The aim was to find the share of C replaced by Ge that brings the lattice parameter a of SiC (zinc blende) to 5.580 Å, within 0.060 Å. The calculations used r2SCAN in the unnamed code. Runs can be performed at 0, 25, 75 and 100 %, and at no other setting.

A first calculation at 25 % yielded 4.661 Å. Since one run alone gives no direction and the value was too low, a second run followed at 75 %. It yielded 5.243 Å. Since the last step moved toward the target without reaching it, we went on to 100 %. This gave 5.545 Å. This meets the tolerance. In total, the search required three runs.